Which of 10 crystals of four elements reaches an effective hole mass of 0.518 mₑ, within 0.050 mₑ? We answer by computing candidates in turn with optB88-vdW in SIESTA 5.4.2. Structural relaxation preceded these calculations and used PBE.

Previous calculations provide the minimum direct gap for all candidates. The table below collects them.

```
candidate,structure,minimum direct gap (eV)
Zr2TiSiO8,Cmmm,1.6
Ga2BAsN4,Pm,1.7
AlGaInP3,Imm2,1.4
Y2ScInN4,Cm,1.4
YScGa2N4,R3m,1.1
AlGa2BN4,Pm,2.9
K2TaNbO6,P4mm,2.3
Ga2InBN4,Pm,1.3
AlGaInAs3,Imm2,0.3
Si2GeSnO8,Cmmm,2.0
```

Earlier results for crystals of four elements show that a larger minimum direct gap mostly goes with a larger effective hole mass. This trend guides the choice of candidates.

The search begins with K2TaNbO6. Its effective hole mass is 1.496 mₑ. Since the value is above the target, we try Ga2InBN4, with a smaller minimum direct gap of 1.3 eV. This gives 0.396 mₑ. The value lies below the target, so we move to a larger minimum direct gap. Y2ScInN4 has 1.4 eV and gives 0.550 mₑ. This lies within the tolerance, so this crystal is the one looked for.